Locating a wanted band gap among crystals that contain nitrogen

We look for the crystal among 9 crystals that contain nitrogen whose band gap is 1.819 eV, within 0.070 eV, and calculate the band gap of one candidate at a time with HSE06@PBE in GPAW 26.7.0. We take the geometries from an earlier relaxation with PBE.

The following table gives the known mean atomic mass of all candidates.

| candidate | mean atomic mass (u) |
|---|---|
| ZrHgN2 (R-3m) | 79.96 |
| AlGaIn2N4 (Fmm2) | 47.80 |
| Ga6AsN5 (P31m) | 46.94 |
| Ca2NCl (P-3m1) | 32.40 |
| Al3Ga2InN6 (Pm) | 34.94 |
| Al5InN6 (R32) | 27.81 |
| NaH2N (Fddd) | 9.75 |
| Ge3Sn3N8 (C2) | 49.01 |
| GaAl3N4 (Pm) | 25.84 |

The choice follows a trend from earlier results for crystals that contain nitrogen: those with a higher mean atomic mass mostly have a smaller band gap.

A calculation for Al3Ga2InN6, the first candidate, yields 2.986 eV. The value lies above the target, and Ge3Sn3N8, with a higher mean atomic mass of 49.01 u, comes next. The calculation yields 1.509 eV. The linear estimate from the two latest results points to a mean atomic mass near 46.06 u. The closest remaining candidate is Ga6AsN5, at 46.94 u, which yields 1.793 eV. This crystal fits the target of 1.819 eV, and the search concludes after three runs in total.